A search among crystals of space group Immm for a prescribed mean nearest-neighbour distance

The aim is to identify, from 10 crystals of space group Immm, a crystal whose mean nearest-neighbour distance equals 3.00 Å with a tolerance of 0.02 Å. Candidates are calculated one after another with PBEsol in the unnamed code. The candidates and their known values of the mean atomic mass are given in the following table.

\begin{tabular}{lr}
\hline
candidate & mean atomic mass (u) \\
\hline
Sc3Ga2N5 & 34 \\
SnPb2Se3 & 128 \\
Sc3In2N5 & 43 \\
TaCu2 & 103 \\
Sr3Fe2O5 & 45 \\
Sc3Al2N5 & 26 \\
VNi2 & 56 \\
NbWSi2 & 83 \\
ZrTiGe2O8 & 34 \\
Hf3PbO8 & 73 \\
\hline
\end{tabular}

Among crystals of space group Immm, previous calculations show that a higher mean atomic mass generally accompanies a larger mean nearest-neighbour distance. The selection is informed by this correlation.

1. The initial calculation, for Sc3In2N5, returns a mean nearest-neighbour distance of 2.24 Å.
2. As this falls short of the target, a crystal with a higher mean atomic mass is chosen next: SnPb2Se3, with 128 u, which gives 3.00 Å.

The result agrees with 3.00 Å within the tolerance, so this crystal is the one sought.